We sought the biaxial strain in the (0001) plane at which the density of Si7Ge (R3) reaches 2.889 g/cm³, within 0.005 g/cm³. The density was calculated with r2SCAN in the unnamed code. Only 0, +0.8, +1.6 and +2.4 % are available as settings for the runs.

The run at 0 % gives 2.997 g/cm³. It is known that stretching a crystal usually lowers its density. The result so far was too high, so the next setting was +0.8 %. This gave 2.960 g/cm³. A straight line through the last two runs reaches the target at about +2.34 %. The nearest available setting is +2.4 %, which gives 2.889 g/cm³. The target was 2.889 g/cm³, and this result is within the tolerance. The search ended after three runs.